Which of the sheets that contain hafnium has the minimum direct gap I am after

Question for this entry: which of the 11 sheets that contain hafnium reaches a minimum direct gap of 0.6 eV (within 0.1 eV)? Each candidate gets its own PBEsol calculation in Quantum ESPRESSO 7.5. I collected the mean nearest-neighbour distance of the candidates from earlier calculations:

\begin{tabular}{lr}
\hline
candidate & mean nearest-neighbour distance (Å) \\
\hline
ZrHfTiSe6 & 2.59 \\
HfSeO & 2.29 \\
HfSn2Se3S3 & 2.58 \\
ZrHfO4 & 2.09 \\
Hf2TeSeS2 & 2.60 \\
Hf2Se3S & 2.59 \\
Hf2BrN2Cl & 2.34 \\
Hf2IBrN2 & 2.41 \\
Hf2BrN2F & 2.27 \\
HfSnO3 & 2.10 \\
Hf3SeS5 & 2.57 \\
\hline
\end{tabular}

Among sheets that contain hafnium, a larger mean nearest-neighbour distance has mostly gone with a smaller minimum direct gap in earlier results, so I let that guide the choice.

For ZrHfO4, the first candidate, the result is 4.7 eV. Above target. Next candidate: Hf2TeSeS2, mean nearest-neighbour distance 2.60 Å, which is larger. It gives 0.3 eV. The last two results point, along a straight line, to a mean nearest-neighbour distance near 2.57 Å. I ran Hf3SeS5, whose mean nearest-neighbour distance is 2.57 Å, and got 1.7 eV. To bring the value down I chose ZrHfTiSe6, whose mean nearest-neighbour distance of 2.59 Å is larger. Its result is 0.6 eV. Close enough to 0.6 eV. This is the one.